The target is a density of 3.54 g/cm³ for GaBPN (P-6m2), with a tolerance of 0.01 g/cm³. We vary the biaxial strain in the (0001) plane and compute each setting with CHGNet 0.3.0+D3(BJ) in the chgnet package. We restrict the calculations to the settings -2.4, -1.2, 0, +1.2 and +2.4 %, since the setup admits no others.

We begin with a run at 0 %. It gives 3.49 g/cm³. So far the value is too low. We know that stretching a crystal usually lowers its density. The next run therefore uses -1.2 % and returns 3.52 g/cm³. A straight line through the two latest runs points to about -2.0 %. The closest available setting, -2.4 %, returns 3.54 g/cm³. This is close enough to the target of 3.54 g/cm³, and the protocol ends after three runs.